**Crystals that contain molybdenum: locating a target density of states near the Fermi level**

Which of 13 crystals that contain molybdenum has a density of states near the Fermi level of 0.517 states/eV per atom, within 0.020 states/eV per atom? Candidates are calculated one after another with vdW-DF-cx in SIESTA.

The mean atomic mass of each candidate is already known:

| candidate | mean atomic mass (u) |
|---|---|
| WMoAs2P2 (Cm) | 81.9 |
| HfTi2MoN4 (P3m1) | 53.3 |
| VWMoS6 (Cm) | 58.1 |
| CoRe6Mo (P-6m2) | 159.0 |
| WMoN2Cl2 (P-6m2) | 63.1 |
| TaMoTe2S2 (P-6m2) | 99.4 |
| RuMo (P-3m1) | 98.5 |
| TaRuWMo (F-43m) | 140.5 |
| ReMoSe4 (P-6m2) | 99.7 |
| HfMoC2 (P-4m2) | 74.6 |
| MoP (WC type) | 63.5 |
| ReMoTe4 (P-6m2) | 132.1 |
| WMoN2 (Pmm2) | 77.0 |

Within crystals that contain molybdenum, earlier results link a higher mean atomic mass to a higher density of states near the Fermi level in most cases, which guides the choice of candidates.

For TaMoTe2S2, the first candidate, the calculation gives 0.770 states/eV per atom. Since the result exceeds the target, VWMoS6 follows, its mean atomic mass being lower at 58.1 u. The result is 0.380 states/eV per atom. Joining the two latest results by a straight line points to a mean atomic mass of roughly 72.6 u. HfMoC2, with 74.6 u, is nearest among those left and yields 0.504 states/eV per atom. This crystal matches the target of 0.517 states/eV per atom and is the one that was looked for. The search ends after three runs.